The question is which of 11 crystals of the CsCl type has a density of 6.53 g/cm³, within 0.30 g/cm³. We calculate the density one candidate at a time, with PBEsol in the unnamed code. For every candidate we already have the mean atomic mass, and the table gives it.

| candidate | mean atomic mass (u) |
|---|---|
| TaAs | 127.9 |
| BaRe | 161.8 |
| RuSi | 64.6 |
| VAs | 62.9 |
| GaCo | 64.3 |
| ZnNi | 62.0 |
| NbAs | 83.9 |
| CaBe | 24.5 |
| CsAu | 164.9 |
| AlCo | 43.0 |
| HfPd | 142.5 |

In earlier results for crystals of the CsCl type, the mean atomic mass and the density mostly rise together: a higher mean atomic mass tends to come with a higher density. This informs which candidate we take.

Our first choice is HfPd. The result is 13.31 g/cm³.

That is too high, so we turn to a crystal with a lower mean atomic mass: AlCo, whose mean atomic mass is 43.0 u. It gives 6.34 g/cm³.

This is the crystal we were looking for, and the search ends here.